### Finding a target minimum direct gap within sheets that contain selenium

Using PBE+D3(BJ) in GPAW, we calculate the minimum direct gap of 11 sheets that contain selenium one by one until a value of 0.5 eV, within 0.1 eV, is found. The mean nearest-neighbour distance of each candidate is known from earlier calculations and is listed in the following table.

```
candidate                           form  mean nearest-neighbour distance (Å)
WMo3Se7S                        2 layers                                2.496
Al2SeS                      single layer                                2.386
W2Mo2SeS7                       2 layers                                2.413
Ga6TeSe5                        2 layers                                2.482
MoSeS         parallel, Se over a hollow                                2.446
Bi5SbTe8Se                      2 layers                                3.054
Bi2Sb4Te6Se3                single layer                                2.980
GaInTeSe         turned 180°, Te over Se                                2.642
Mo2TeSe2S                   single layer                                2.493
BiAsTeSe2        turned 180°, Te over Bi                                2.831
Ga2SeS               parallel, Se over S                                2.419
```

Earlier results for sheets that contain selenium show that those with a larger mean nearest-neighbour distance mostly have a smaller minimum direct gap. This tendency guides the choice among the candidates. Starting with GaInTeSe, we obtain a minimum direct gap of 1.3 eV. The value exceeds the target, so we turn to a larger mean nearest-neighbour distance and calculate Bi2Sb4Te6Se3 (2.980 Å), which yields 1.0 eV. Because this is too high, the search moves to Bi5SbTe8Se, a crystal with a larger mean nearest-neighbour distance of 3.054 Å. Its result is 0.5 eV. This crystal is therefore the one that was sought, and the search ends after three runs.